This search looks for the biaxial strain in the (001) plane at which the density of MgGa2O4 (spinel) equals 5.169 g/cm³, to within 0.007 g/cm³. All runs are done with LDA in VASP. The available settings are 0, +1.5, +3 and +4.5 %, and no others can be run.

A first run at +1.5 % gives 5.262 g/cm³. The current result is too high, and stretching a crystal usually lowers its density. The search therefore continues with +3 %, which gives 5.212 g/cm³.

By a linear estimate from the last two runs, the target lies at about +4.3 %. The next run uses the nearest setting, +4.5 %, and gives 5.170 g/cm³. This is within the tolerance, and the search ends after three runs.